Objective: a volume per atom of 13.4 Å³ ± 0.1 Å³ for Ga3NO3 (P6_3/m), reached by adjusting the biaxial strain in the (10-10) plane. Method: PBEsol, run in VASP. The search is confined to -2.4, -1.2, 0, +1.2 and +2.4 %, since runs are possible at these settings only.

At −2.4 %, the first calculation yields 12.7 Å³. Status: the value is too low. It is known that stretching a crystal usually gives it more volume. Setting 0 % lies on the side this indicates, and its result is 13.1 Å³. Not far enough yet. At +1.2 %, further along, the value is 13.2 Å³. Fitting a straight line to the last two results puts the target near +3.6 %. A run at +2.4 %, the nearest available setting, yields 13.4 Å³. That meets the target of 13.4 Å³ within the set tolerance, so no further runs are needed.